The pressure at which the lattice parameter c of BaCaSeO (P4/mmm) reaches 6.2653 Å, within 0.0100 Å, was determined from PBE calculations performed with SIESTA. Runs can be performed only at the settings 0, 1.5, 3 and 4.5 GPa, and no intermediate values are accessible.

A first run at 3 GPa gave 6.2388 Å.

The value obtained so far was too low. Since pressure usually shortens the lattice parameters, the search moved to 0 GPa, which gave 6.3939 Å.

The target lies between the results at 0 GPa and 3 GPa, so 1.5 GPa was chosen next. It gave 6.3068 Å.

Although the target of 6.2653 Å is bracketed by the results for the neighbouring settings 1.5 GPa and 3 GPa, both deviate from it by more than the tolerance. The best agreement is found for 3 GPa, with 6.2388 Å. By linear interpolation, the target would be reached at roughly 2.4 GPa.